We used GPAW 26.7.0 with r2SCAN to work out which strain along [010] under uniaxial stress gave NbRh (Pmma) a density of states near the Fermi level of 0.923 states/eV per atom, allowing 0.005 states/eV per atom either way. Only the settings -2, -1, 0, +1 and +2 % are admissible for the calculations.

At 0 %, the starting point, the calculation gave 0.949 states/eV per atom.

That was too high, and from one run we could not tell which way to move, so we ran a second one at -2 %. It gave 0.908 states/eV per atom.

The linear estimate from the last two runs put the target at about -1.3 %, so we went to -1 %, the nearest available setting. That gave 0.925 states/eV per atom.

That was within the tolerance, so we stopped there.